Question: at which biaxial strain in the (010) plane does the density of Mg2SiGeN4 (Pc) reach 3.67 g/cm³, within 0.01 g/cm³? Answered with MACE-MPA-0 calculations in MACE. Runs are limited to -0.75, 0, +0.75 and +1.5 %.

Starting at +1.5 %, the result is 3.63 g/cm³.
Current value: too low. It is known that stretching a crystal usually lowers its density. This points to +0.75 % as the next setting, and it gives 3.67 g/cm³.
That is near enough to 3.67 g/cm³, so the search ends after two runs.